Which crystal should we pick? The candidates are 12 crystals that contain nickel. The goal is a formation energy of −0.319 eV/atom, within 0.020 eV/atom. We compute the formation energy of each candidate separately, with PBEsol in GPAW 26.7.0. The table below lists the mean nearest-neighbour distance for each candidate. These values come from earlier calculations.

| candidate | structure | mean nearest-neighbour distance (Å) |
|---|---|---|
| GaNi3Hg2 | P4/mmm | 2.578 |
| CoNi2Sn | Heusler | 2.537 |
| NiPO3 | R3m | 1.728 |
| Al5NiCu | Cm | 2.530 |
| Al2NiCu | P-6m2 | 2.481 |
| Zn4Ni | Im-3m | 2.354 |
| NiPdGe2 | P2_1/m | 2.388 |
| Co2NiSn | Heusler | 2.533 |
| Ni2NF | P-4m2 | 1.869 |
| Ni3PtGe4 | R3 | 2.469 |
| Ni3Ge2 | P-6m2 | 2.339 |
| Ni3PdSi4 | Amm2 | 2.347 |

In earlier results for crystals that contain nickel, mean nearest-neighbour distance and formation energy mostly rise together. So we pick candidates by their mean nearest-neighbour distance.

1. Candidate one is CoNi2Sn, with a result of −0.032 eV/atom.
2. Above the target, so the next candidate should have a smaller mean nearest-neighbour distance. Ni3Ge2, at 2.339 Å, gives −0.323 eV/atom.

We have found the crystal we were looking for. The search is over.